### Searching crystals of space group P4/mmm for a given density

The question is which of 10 crystals of space group P4/mmm has a density of 7.280 g/cm³, within 0.400 g/cm³. The density is calculated with PBE+D3(BJ) in the unnamed code, for one candidate at a time. The following table gives the mean atomic mass of every candidate. This property is known in advance.

```
candidate  mean atomic mass (u)
SnTe                        123
Y2N                          64
In3As                       105
RbSi2                        47
TaRu                        141
W2N                         127
CuAu                        130
NaI4                        106
Sr2Si4Bi                     71
TiAl                         37
```

The choice is guided by earlier results. For crystals of space group P4/mmm, those with a higher mean atomic mass mostly show a higher density.

Sr2Si4Bi is the first candidate. Its density is 4.397 g/cm³.

This is too low. So the next candidate should have a higher mean atomic mass. It is In3As, with a mean atomic mass of 105 u. It gives 7.145 g/cm³.

This crystal fits. Two runs were made in all.